This section determines the biaxial strain in its plane that brings the mean nearest-neighbour distance of In2PBr (single layer) to 2.652 Å within 0.001 Å. The calculations use PBEsol in Quantum ESPRESSO 7.5. The calculations cover only the settings -1.2, 0, +1.2 and +2.4 %.

The first run, at 0 %, gives 2.646 Å. So far the value is too low. Given that stretching a crystal usually moves its atoms apart, the search turns to +1.2 %, where the calculation yields 2.652 Å. With this value inside the tolerance, the search stops. It takes two runs in all.